## Pb4SeS3 (Pm-3m): setting the formation energy by changing the share of Pb replaced by Sn

The target is a formation energy of −0.54 eV/atom for Pb4SeS3 (Pm-3m), with a tolerance of 0.01 eV/atom. The share of Pb replaced by Sn is varied, and each setting is calculated with PET-MAD-S 1.6 in UPET. Only the values 0, 25, 50, 75 and 100 % can be sampled in the calculations.

At 25 %, the first run gives −0.61 eV/atom.
Too low so far. To find the direction, a second run is made at 0 %, giving −0.69 eV/atom.
The last two runs, joined by a straight line, point to about 47 %. At 50 %, the nearest available setting, the result is −0.54 eV/atom.
This result lies close enough to the target of −0.54 eV/atom. The search stops after three runs.

The runs are collected in the table that follows, in the order they were carried out.

| share replaced (%) | formation energy (eV/atom) |
|---|---|
| 25 | −0.61 |
| 0 | −0.69 |
| 50 | −0.54 |